The aim is to identify, among 8 crystals of space group I4_1/a, a crystal whose mean nearest-neighbour distance is 1.8331 Å within 0.0050 Å. Calculations with LDA in GPAW are performed on one candidate at a time.

The table below gives the mean atomic mass, known in advance, for every candidate.

<table>
<tr><th>candidate</th><th>mean atomic mass (u)</th></tr>
<tr><td>InAsO4</td><td>42.29</td></tr>
<tr><td>WPbO4</td><td>75.84</td></tr>
<tr><td>CaSeO4</td><td>30.51</td></tr>
<tr><td>ZrHfO4</td><td>55.62</td></tr>
<tr><td>ZrGeO4</td><td>37.98</td></tr>
<tr><td>BiAsO4</td><td>57.98</td></tr>
<tr><td>HfGeO4</td><td>52.52</td></tr>
<tr><td>BaWO4</td><td>64.19</td></tr>
</table>

Among crystals of space group I4_1/a, previous calculations indicate that a higher mean atomic mass generally accompanies a larger mean nearest-neighbour distance. The search is directed accordingly.

1. The search begins with WPbO4, for which the calculation gives 1.9000 Å.
2. The value lies above the target. The next candidate is therefore BaWO4, with a lower mean atomic mass of 64.19 u, and its calculation yields 1.9184 Å.
3. For BaWO4, the result moved away from the target in spite of the rule of thumb. Evidently the mean atomic mass is not all that matters, and further candidates are considered. As the result is too high, HfGeO4 is chosen next, its mean atomic mass of 52.52 u being lower. It produces 1.8338 Å.

Accordingly, this is the crystal sought, and no further candidates need to be examined.